# Searching crystals of three elements for a target effective electron mass

We search 11 crystals of three elements for an effective electron mass of 0.19 mₑ within 0.02 mₑ, computing one candidate at a time with LDA in CP2K 2026.2. All calculations use geometries relaxed beforehand with PBEsol. Previous calculations supply the minimum direct gap of all candidates, listed below.

```
candidate  structure  minimum direct gap (eV)
Sc2GaN3         P3m1                    2.390
MgAl2O4       spinel                    5.117
LaScO3          C2/c                    3.912
CaZn2As2       P-3m1                    0.391
B3AsN2         I-4m2                    0.979
Pb3SeS2         P31m                    0.991
TiGeO4        Pmn2_1                    1.489
Sc2InN3         Cmcm                    1.242
ZnIn2S4       spinel                    1.163
Al2GaN3        P-3m1                    3.734
CdZnS2          P3m1                    1.108
```

Past results for crystals of three elements guide the search. In these crystals a larger minimum direct gap mostly means a larger effective electron mass. LaScO3 comes first, with an effective electron mass of 0.91 mₑ. Too high, so you choose CaZn2As2, whose minimum direct gap is smaller at 0.391 eV. The calculation gives 0.19 mₑ. The value is close enough to 0.19 mₑ, so this crystal is the answer.